The strain along [111] under uniaxial stress at which SrTiO3 (cubic perovskite) attains a specified mean nearest-neighbour distance

The aim is to find the strain along [111] under uniaxial stress at which SrTiO3 (cubic perovskite) attains a mean nearest-neighbour distance of 2.084 Å (tolerance 0.001 Å). Calculations with LDA in VASP 6.6.1 are used to answer this. The runs were restricted to -1.2, 0, +1.2 and +2.4 %, and no other settings can be evaluated.

At 0 %, the initial calculation yields 2.091 Å. At this stage the result is too high. It is known that stretching a crystal usually moves its atoms apart. The search therefore moves to −1.2 %, where the value is 2.084 Å. This meets the target within the tolerance. The search concludes after two runs.